A hunt through crystals that contain aluminium for a given volume per atom

The task: find, among 12 crystals that contain aluminium, a crystal whose volume per atom comes within 0.50 Å³ of 10.37 Å³. VASP 6.6.1 computes one candidate after the other with PBE.

The mean atomic mass of every candidate is already known, as the table below lists.

| candidate | structure | mean atomic mass (u) |
|---|---|---|
| HfAl2Co3 | P6/mmm | 68.21 |
| Al10CuPt4 | I4/mmm | 74.25 |
| ScAlO3 | R3c | 23.99 |
| AlAsO3 | R3m | 29.98 |
| ScAl3Ga2N6 | C2/m | 29.12 |
| Al3InSb2P2 | Cm | 62.65 |
| Al5GaP6 | P31m | 32.54 |
| Hf2AlAsTe2 | P-4m2 | 119.01 |
| Mn2Al3InCo2 | Fmmm | 52.94 |
| AlGa3As3P | Amm2 | 61.49 |
| ScAl9Co3 | R32 | 35.74 |
| ZrHfAl2Si2 | P-3m1 | 63.31 |

Earlier data on crystals that contain aluminium suggest that the mean atomic mass and the volume per atom rise together: a higher mean atomic mass mostly comes with a larger volume per atom. The choice of candidates follows this.

First up is Hf2AlAsTe2, yielding 23.36 Å³.

That is too high, so we pick a crystal with a lower mean atomic mass: Mn2Al3InCo2, with 52.94 u. It gives 13.21 Å³.

The last two results, joined by a straight line, suggest a mean atomic mass of about 34.45 u. Among those left, ScAl9Co3 (35.74 u) fits best. Its result is 15.70 Å³.

The value for ScAl9Co3 moves the wrong way. Other factors besides the mean atomic mass are at work, so we keep searching. Since the value lies above the target, we choose ScAlO3 for its lower mean atomic mass, 23.99 u. Its result is 10.04 Å³.

The result meets the target of 10.37 Å³, so this crystal is the answer.